Problem: at which biaxial strain in the (0001) plane does the minimum direct gap of SiGe (wurtzite) reach 0.5 eV, within 0.1 eV? Calculations with HSE06 in PySCF 2.15.1 answer this. The geometries come from an earlier relaxation with r2SCAN. Admissible settings: 0, +1.2, +2.4 and +3.6 %. No intermediate values can be computed.

The first run, at 0 %, gives 1.1 eV. The first run used a setting at one end of the range, and its value was too high. Only settings on one side remain, so the next run uses +2.4 %. It gives 0.7 eV. Fitting a straight line to the last two runs gives roughly +3.6 %. The closest setting is +3.6 %, where the value is 0.4 eV. The result lies within the tolerance, and the search stops here, after three runs.